For ZnCdSe2 (P6_3mc), the biaxial strain in the (0001) plane is sought at which the volume per atom equals 26.19 Å³ within a tolerance of 0.10 Å³. The calculations are done with PBEsol in VASP 6.6.1. Calculations can be carried out only at the following settings: -3, -1.5, 0, +1.5 and +3 %.

The initial calculation at +1.5 % yields 25.71 Å³.

The current value is too low. It is known that stretching a crystal usually gives it more volume, so the search continues with +3 %, which yields 26.19 Å³. This lies within the tolerance of the target value, and no further runs are needed.